At what biaxial strain in the (010) plane does VW2MoSi8 (P2/m) reach a density of 7.666 g/cm³, to within 0.030 g/cm³? Calculations with PET-MAD-S 1.6 in UPET can settle this. For this one, runs can be done at -2, -1, 0, +1 and +2 % and nowhere in between.

At 0 % the result is 7.814 g/cm³. The value so far is too high. Since stretching a crystal usually lowers its density, the next setting to try is +2 %, and that gives 7.559 g/cm³. A straight line through the last two runs reaches the target at about +1.2 %. The nearest available setting is +1 %, which gives 7.685 g/cm³. The result is within the tolerance around the target, which ends the search after three runs.